The task: find the share of Ba replaced by Ca at which BaZrO3 (I4/mcm) has a band gap of 3.74 eV, within 0.03 eV. We use r2SCAN in VASP for each run. Keep the available settings in mind. They are 0, 25, 50, 75 and 100 %, and nothing in between.

Our first setting is 75 %. It gives 4.28 eV. That is too high. One run does not tell us which way to go, so we try a second setting, 100 %. It gives 4.29 eV. That step went the wrong way. So the next run is at 50 %, on the other side. It gives 4.24 eV. Right direction, not far enough. We continue to 25 % and get 3.95 eV. From the last two runs, a linear estimate puts the target at about 7 %. We take 0 %, the closest available. It gives 3.73 eV. That falls within the tolerance. We are done after five runs.